This example searches 13 crystals that contain scandium for an elastic constant C33 of 107.72 GPa, within 10.00 GPa. Using UPET with PET-OMat-S, we calculate the candidates one by one. Earlier calculations already give the formation energy of each candidate, as listed in the table below.

\begin{tabular}{lrr}
\hline
candidate & structure & formation energy (eV/atom) \\
\hline
Lu3Sc5S & P-62m & -0.3596 \\
Y4MgScOs2 & R-3m & -0.0580 \\
Sc2GaN3 & I4/mmm & -1.2799 \\
YScInN3 & P3m1 & -1.1329 \\
Sc7GaN8 & R-3m & -1.7211 \\
ScTaInC & P-6m2 & -0.5563 \\
Li2ScVRh4 & R-3m & -0.4924 \\
ScHfSn & P4/nmm & -0.4924 \\
ScInN2 & I-42d & -0.8095 \\
NaScNi4Si2 & P-6m2 & -0.4327 \\
Sc2Ag2Sn & P4/mbm & -0.3632 \\
YScPb & I4/mmm & -0.4843 \\
ScRe5Sn2C2 & I4/mmm & 0.2502 \\
\hline
\end{tabular}

Among crystals that contain scandium, earlier results show a general pattern: where the formation energy is higher, the elastic constant C33 is mostly lower. This helps guide the search.

The first candidate is Sc2GaN3, with an elastic constant C33 of 322.72 GPa. This is too high, so a crystal with a higher formation energy comes next: Sc2Ag2Sn, with -0.3632 eV/atom. It gives 112.50 GPa. This crystal therefore meets the target, and the search stops after two runs.